Here is the search for an effective electron mass of 0.40 mₑ, within 0.03 mₑ, among 9 crystals of space group I-43m. Each candidate was calculated in turn with PBE in VASP 6.6.1.

The table below collects the band gap of the candidates from earlier calculations.

| candidate | band gap (eV) |
|---|---|
| Ca4Al6O13 | 3.944 |
| NbTl3Se4 | 2.112 |
| Mg4Al6SO12 | 4.083 |
| Al6Cd4SO12 | 2.709 |
| Si | 1.339 |
| Na3NbSe4 | 1.280 |
| VTl3Se4 | 1.560 |
| Ca4Al6SO12 | 3.727 |
| TaTl3Se4 | 2.258 |

Among crystals of space group I-43m, a larger band gap has mostly gone with a smaller effective electron mass in earlier results. That steered which candidate I picked next. First up was TaTl3Se4, with a result of 1.01 mₑ. To bring the value down, I chose Ca4Al6O13, with a larger band gap of 3.944 eV, and it gave 0.46 mₑ. With the result too high, Mg4Al6SO12 came next because of its larger band gap (4.083 eV). It gave 0.39 mₑ. That puts it within the tolerance, so I stopped the search with this crystal.